The goal is a volume per atom of 37.313 Å³ for Ca2TeSe (R3m), within 0.010 Å³, by adjusting the strain along [0001] under uniaxial stress. The runs below were done with LDA in CP2K. Only the following settings can be run: -1.5, -0.75, 0, +0.75 and +1.5 %.

I started at 0 %, which gives 37.215 Å³. The value so far is too low. Since stretching a crystal usually gives it more volume, the next setting to try is +0.75 %, which gives 37.266 Å³.

Drawing a straight line through the last two points puts the target near +1.44 %. I used +1.5 %, the closest available setting, and got 37.315 Å³. That counts as a match for the target, and the search is finished after three runs.